Matching a wanted surface energy within a set of films with (10-10) faces

Which of 8 films with (10-10) faces has a surface energy of 1.412 J/m², within 0.060 J/m²? The surface energy is calculated for one candidate at a time, with PET-OMat-S in UPET. We start from known values of the mean nearest-neighbour distance. Earlier calculations give them for all candidates, as listed below.

| candidate | crystal structure | film | mean nearest-neighbour distance (Å) |
|---|---|---|---|
| LiZrTa(10-10) | P6_3/mmc | 4.1 Å | 2.861 |
| NiS(10-10) | NiAs type | 11.8 Å | 2.335 |
| Re2N(10-10) | P6_3/mmc | 9.8 Å | 2.152 |
| Pt2Si(10-10) | P-62m | 5.6 Å | 2.403 |
| Pd(10-10) | hcp | 9.6 Å | 2.692 |
| CrAgO2(10-10) | R-3m | 4.4 Å | 1.960 |
| Pb6SeS5(10-10) | P-3m1 | 3.6 Å | 2.667 |
| ZnCu5(10-10) | P-3m1 | 8.8 Å | 2.503 |

We choose candidates using a trend in earlier results for films with (10-10) faces. In these, the surface energy is mostly lower when the mean nearest-neighbour distance is larger. We start with Re2N(10-10), which gives 2.667 J/m². The result is above the target. The next choice is Pb6SeS5(10-10), with a larger mean nearest-neighbour distance of 2.667 Å. It gives 0.361 J/m². The last two results, on a straight line, put the target near 2.432 Å in mean nearest-neighbour distance. The nearest remaining candidate, Pt2Si(10-10) (2.403 Å), gives 1.482 J/m². Too high. A crystal with a larger mean nearest-neighbour distance is next. ZnCu5(10-10) has 2.503 Å and gives 1.407 J/m². This crystal is the one we looked for. The search ends here.